**Exercise: a search through crystals of space group R3m for a chosen minimum direct gap**

The task is to find, among 10 crystals of space group R3m, a crystal whose minimum direct gap is 5.518 eV within 0.070 eV. We use HSE06+D3 in VASP 6.6.1 and calculate one candidate after the other.

The table below lists the mean atomic mass of each candidate, which is already known.

```
candidate  mean atomic mass (u)
InBiSe3                     112
Bi2Te3                      160
InBiTe3                     141
SeCO                         36
Sb2TeSe2                    106
MoSe2                        85
InBi3S6                      93
WS2                          83
Mo4Se7S                      81
InBiS3                       84
```

We pick candidates with one trend in mind. In earlier results for crystals of space group R3m, a higher mean atomic mass mostly came with a smaller minimum direct gap.

First we calculate InBi3S6 and obtain 1.601 eV.

That is too low, so the next candidate should have a lower mean atomic mass: Mo4Se7S, with 81 u. It gives 1.894 eV.

The value is too low, so we choose SeCO, which has a lower mean atomic mass of 36 u. The calculation gives 5.476 eV.

This is within the tolerance, so this crystal is the one we were looking for.